The question is which pressure brings the lattice parameter a of SrF2 (fluorite) to 5.44 Å, within 0.01 Å. Each run uses PBEsol in Quantum ESPRESSO. The search is limited to runs at 0, 5, 10, 15 and 20 GPa.

Starting at 0 GPa gives 5.75 Å. The current value is too high. As pressure usually shortens the lattice parameters, the search steps to 5 GPa and obtains 5.64 Å.

The last two runs, joined by a straight line, point to about 14.1 GPa. 15 GPa is the closest available and gives 5.48 Å. Going further in the same direction, to 20 GPa, gives 5.42 Å. Between the neighbouring settings 15 GPa and 20 GPa the result passes 5.44 Å, yet neither result is within tolerance. Closest: 20 GPa, with 5.42 Å. Interpolating linearly gives about 18.3 GPa.